Which biaxial strain in the (010) plane gives TaNbO5 (Pmc2_1) a volume per atom of 18.874 Å³, within 0.070 Å³? Runs with PBE in VASP settle it. The search is limited to -1.5, 0, +1.5 and +3 %, as runs at other settings are not possible.

Starting at +1.5 % gives 18.273 Å³.

+3 % comes next, because stretching a crystal usually gives it more volume and the value so far is too low. It gives 18.862 Å³.

The result lies within the tolerance, so no further run is needed.